**Searching crystals of the CdI2 type for a wanted Fermi velocity**

The question is which of 10 crystals of the CdI2 type has a Fermi velocity of 5.8 ×10⁵ m/s, within 0.2 ×10⁵ m/s. The Fermi velocity is calculated with MS2 in GPAW, one candidate at a time. The crystal structures had been relaxed with PBEsol before these calculations.

For every candidate, the mean atomic mass is known in advance:

| candidate | mean atomic mass (u) |
|---|---|
| NiTe2 | 104.63 |
| NbMo2 | 94.94 |
| TaMo2 | 124.28 |
| Ti2O | 37.24 |
| Ti2S | 42.60 |
| Ti2Se | 58.23 |
| MnCo2 | 57.60 |
| Ti2N | 36.58 |
| WMo2 | 125.25 |
| Co2Ir | 103.36 |

For crystals of the CdI2 type, earlier results show a higher Fermi velocity mostly in those with a higher mean atomic mass. The search follows this.

1. I started with TaMo2. Its Fermi velocity comes out as 7.6 ×10⁵ m/s.
2. The value is too high, so a lower mean atomic mass is needed. NbMo2, at 94.94 u, gives 5.9 ×10⁵ m/s.

This is the crystal I was looking for, so the search ends here.